The question is which pressure gives HgTe (rock salt) a mean nearest-neighbour distance of 2.9905 Å, within 0.0030 Å. It was answered by calculations with r2SCAN in VASP 6.6.1. Bear in mind that we can only look at 0, 1, 2, 3 and 4 GPa, since those are the settings for which runs can be done here.

The first run, at 0 GPa, gives 3.0487 Å.

The value so far is too high. Since pressure usually brings the atoms closer together, the next setting to try is 2 GPa, which gives 3.0143 Å.

A straight-line estimate through the last two runs lands at about 3.4 GPa. Since 3 GPa is the nearest available setting, that was run next, giving 2.9987 Å.

The change went the right way but too little. Pushing on to 4 GPa gives 2.9846 Å.

Neither 3 GPa nor 4 GPa gives a result within the tolerance, although these two neighbours enclose the target of 2.9905 Å. A straight line between their results reaches the target near 3.6 GPa. The best available setting is 4 GPa, which gives 2.9846 Å.